Objective: the share of Nb replaced by Ta at which NbGe2 (P6_222) has a mean nearest-neighbour distance of 2.6604 Å, to within 0.0003 Å. Method: r2SCAN as implemented in VASP 6.6.1. Calculations are available only at the following settings: 0, 33.3, 66.7 and 100 %.

An initial run at 100 % gives 2.6598 Å.

An extreme setting was tried first. Its result was too low, which leaves only the settings on one side of it. Of these, 66.7 % is run next and gives 2.6606 Å.

The target of 2.6604 Å is thus reached within tolerance after two runs.

By interpolation, the setting for a value of exactly 2.6604 Å is approximately 75.0 %.